**Finding the biaxial strain in the (001) plane that gives La2YAl3O9 (Cmmm) a target mean nearest-neighbour distance**

For La2YAl3O9 (Cmmm), the biaxial strain in the (001) plane is varied until the mean nearest-neighbour distance comes to 2.0547 Å within 0.0006 Å. Runs use MACE 0.3.16 with MACE-MPA-0. Runs are possible only at 0, +1, +2 and +3 %.

The search starts at +2 % with a result of 2.0529 Å. It is known that stretching a crystal usually moves its atoms apart. As the value so far is too low, +3 % is chosen next and yields 2.0560 Å. Between +2 % and +3 %, two neighbouring settings, the result passes 2.0547 Å without either run falling within the tolerance. The best available setting is +3 %, with 2.0560 Å, and a linear estimate puts the target at about +2.6 %.